At which strain along [100] under uniaxial stress does the band gap of Ta2O5 (C2/c) reach 3.18 eV, within 0.01 eV? This was determined by TM calculations in VASP. Only the following settings can be computed: 0, +0.75, +1.5 and +2.25 %.

The search begins at 0 %, where the result is 3.30 eV.

With the first run at the outermost setting and its value too high, only settings on the opposite side are left to consider. The next run, at +1.5 %, gives 3.18 eV. As this lies within the tolerance around the target value, 3.18 eV, the search stops here after two runs.